This search looks through 12 crystals that contain lead for a minimum direct gap of 3.140 eV, within 0.090 eV. I ran r2SCAN calculations in GPAW for one candidate after another. From earlier calculations I already have the mean nearest-neighbour distance for every candidate, as shown in the following table.

| candidate | structure | mean nearest-neighbour distance (Å) |
|---|---|---|
| HfTiPb2O6 | P4mm | 2.04 |
| Pb4TeSeS2 | P3m1 | 2.85 |
| CdPb2Te3 | P-3m1 | 3.15 |
| PbTiO3 | Imma | 2.11 |
| CsPbF3 | cubic perovskite | 2.61 |
| ZrTiPb2O6 | Amm2 | 2.01 |
| RbPbI2Br | Pmmm | 3.30 |
| Pb4TeSe2S | P4/mmm | 3.03 |
| MgPb2Se3 | P-3m1 | 2.93 |
| PbBrCl | P4/nmm | 2.90 |
| CsPbIBr2 | P4/mmm | 3.26 |
| ScTaPb2O6 | P4/mmm | 2.14 |

Earlier results for crystals that contain lead link the two properties: a larger mean nearest-neighbour distance mostly means a smaller minimum direct gap. I pick the candidate accordingly. Starting candidate: MgPb2Se3, result 0.946 eV. To bring the value up, I picked ZrTiPb2O6, with a smaller mean nearest-neighbour distance (2.01 Å), and got 3.115 eV. That matches the target of 3.140 eV within the tolerance, so this is the crystal I was after.